Elastic constant C11 as a selection criterion for crystals of space group P-3m1

The aim is to identify which of 13 crystals of space group P-3m1 has an elastic constant C11 of 147.33 GPa within 10.00 GPa. Candidates are calculated one after another with PET-OMat-S in UPET.

The volume per atom of each candidate, known from earlier calculations, is listed below.

```
candidate  volume per atom (Å³)
Al6CoCu2                   15.8
VCrBi2                     23.1
NiCu2Ag                    13.1
Ti4V2CN                    13.1
Fe5NiTe6                   18.3
Al2InN3                     9.9
YTaBe2Si2                  14.9
NiPdSn2                    19.1
ZrTi5N6                    10.0
TlIr2Pb2                   22.6
HfMoN2                     11.0
Mg3Te2Se                   24.7
Ni2Bi3                     23.1
```

Earlier results for crystals of space group P-3m1 show that those with a larger volume per atom mostly have a lower elastic constant C11. This is used to guide the choice of candidates.

The first candidate is NiCu2Ag, for which an elastic constant C11 of 211.14 GPa is obtained. This result is above the target, so a crystal with a larger volume per atom is taken next: YTaBe2Si2, whose volume per atom is 14.9 Å³. It gives 305.24 GPa. Contrary to expectation, YTaBe2Si2 gives a value further from the target. This indicates that the volume per atom is not all that counts, and further candidates are considered. A larger volume per atom is sought in the next candidate because the last result lies above the target. This leads to NiPdSn2, with 19.1 Å³, which gives 136.40 GPa. Drawing a straight line through the last two points, the target should sit near a volume per atom of 18.8 Å³. Fe5NiTe6 is nearest among those left, with 18.3 Å³, and comes out at 83.49 GPa. The calculation of Fe5NiTe6 does not follow the rule of thumb, as the result moved away from the target. Other factors besides the volume per atom are thus involved, and the search continues. A smaller volume per atom is sought in the next candidate because the last result lies below the target. This leads to Al6CoCu2, with 15.8 Å³, which gives 150.63 GPa. The target is thereby met within the tolerance, and this crystal is taken as the one looked for.